The question is at which pressure the lattice parameter c of Pt9Re (P-6m2) reaches 22.64 Å, within 0.02 Å. Calculations with LDA in GPAW 26.7.0 answer it. Calculations are available only at 0, 3, 6 and 12 GPa, so the answer must be chosen from these settings.

The first run, at 0 GPa, gives 22.81 Å. Because pressure usually shortens the lattice parameters, a value that is too high calls for a move to 3 GPa. That setting gives 22.72 Å. A straight line through the two latest results gives about 5.7 GPa for the target. The nearest available setting, 6 GPa, yields 22.64 Å. The target of 22.64 Å is thereby reached within the tolerance, after three runs in total.